The target is a lattice parameter a of 4.89 Å (within 0.02 Å) for Sr2AsH (P4/mmm). Calculations with PBE in CP2K 2026.2 locate the required share of Sr replaced by Ca. The accessible settings are limited to 0, 25, 75 and 100 %.

We start at 0 % and obtain 5.12 Å. Starting from the outermost setting produced a result that was too high. This leaves one side of the range, and 25 % is tried next, giving 5.04 Å. A straight line through the last two runs reaches the target near 72 %. The nearest available setting, 75 %, gives 4.88 Å. This value is within the tolerance, and the search stops here after three runs.